A band gap of 1.923 eV, within 0.100 eV, is sought among 14 crystals of three elements, calculating the candidates one by one with HSE06 in VASP. All structures used here had previously been relaxed with PBE+D3(BJ).

Already known for each candidate is the mean atomic mass, listed as follows.

| candidate | structure | mean atomic mass (u) |
|---|---|---|
| HfPbN2 | P3m1 | 103 |
| SbSeI | Pnma | 109 |
| AlCuBr4 | Cmmm | 68 |
| Bi6TeSe5 | P3m1 | 148 |
| BiSCl | Pnma | 92 |
| CdH2O2 | P-3m1 | 29 |
| BiAsSe2 | P3m1 | 110 |
| BiTeCl | P6_3mc | 124 |
| WMoO4 | P-6m2 | 57 |
| Mg2BrCl3 | C2/m | 39 |
| Bi2SbS3 | P3m1 | 106 |
| W2TeSe3 | Pmn2_1 | 122 |
| ZrPt2Se6 | P-3m1 | 106 |
| Mo2SeS3 | P3m1 | 61 |

Earlier results for crystals of three elements show that those with a higher mean atomic mass mostly have a smaller band gap. The choice of candidate follows this rule.

Starting with BiTeCl, the result is 1.726 eV. Since the result is too low, W2TeSe3 is taken next, with its lower mean atomic mass of 122 u. It gives 1.274 eV. Contrary to the rule of thumb, W2TeSe3 lies further from the target, which shows that the mean atomic mass does not decide alone. The search continues. Since the result is too low, SbSeI is taken next, with its lower mean atomic mass of 109 u. It gives 1.918 eV. This is the crystal in question, and no further candidates need be examined.